# Finding the share of As replaced by Sb that gives GaInAsP (Cm) a chosen lattice parameter c

Which share of As replaced by Sb gives GaInAsP (Cm) a lattice parameter c of 6.7212 Å, to within 0.0100 Å? PBEsol runs in VASP settle this. Only the settings 0, 33.3, 66.7 and 100 % are available for runs.

A first run at 66.7 % yields 6.8952 Å. This is too high, and one run does not show which way to go. A second run at 0 % gives 6.7258 Å. This lies within the tolerance of the target, so no further run is needed. Total: two runs.